There are 12 films that contain manganese to choose from. We want one whose net spin moment per atom is 1.04 μB, within 0.04 μB, and we calculate one candidate at a time with PBEsol in VASP. These results rest on structures relaxed with PBE, which is another method than the one used here. Before we begin, it helps to see what is known. Earlier calculations give the following densities of states near the Fermi level for the candidates.

```
candidate	crystal structure	film	DOS within 0.2 eV of the Fermi level (states/eV per atom)
MnGa(101)	–	9 Å, Ga at the surface	0.7
MnP(001)	Pnma	5.9 Å	0.8
MnFeCo2(010)	Immm	8.1 Å	1.0
Mn3Sn(0001)	P6_3/mmc	8.6 Å	1.1
Mn2ZnAl(110)	P4/mmm	7.7 Å	0.9
Mn2GaHg(101)	–	9 Å, Hg at the surface	0.8
MnAlNiPd(110)	P4mm	8.3 Å	0.5
Mn2SiGe(001)	P2_1	13.8 Å	0.8
NbMnAs2(10-10)	P-3m1	12.4 Å	0.7
YMnAs2(100)	P4/nmm	7.7 Å	0.6
Mn2Al5(100)	P4/mbm	8.8 Å	0.6
CsMn2P2(101)	I4/mmm	11.1 Å	0.6
```

A trend from earlier results guides the choice. Among films that contain manganese, those whose density of states near the Fermi level is higher mostly have a net spin moment per atom that is larger. We begin with NbMnAs2(10-10). Its net spin moment per atom comes out as 0.83 μB. The value is below the target. We therefore choose MnP(001), which has a higher density of states near the Fermi level of 0.8 states/eV per atom, and obtain 1.02 μB. We are now within the tolerance, so this is the crystal the search was meant to find.